### Dependence of the strain normal to the plane of W4Se5S3 (P3m1) on biaxial strain in the (0001) plane

For W4Se5S3 (P3m1), the biaxial strain in the (0001) plane that gives a strain normal to the plane of −1.1 % within 0.1 % is determined with PET-OMat-S+D3(BJ), using UPET 0.3.1. Only the settings -2, -1, +1 and +2 % are available for runs.

A value of −0.5 % results from the initial run at +1 %.

Because a crystal that is stretched in a plane usually gets thinner across it, and the value so far is too high, the search was moved to +2 %. A value of −1.0 % was found.

This lies within the tolerance of the target, and the search is stopped here.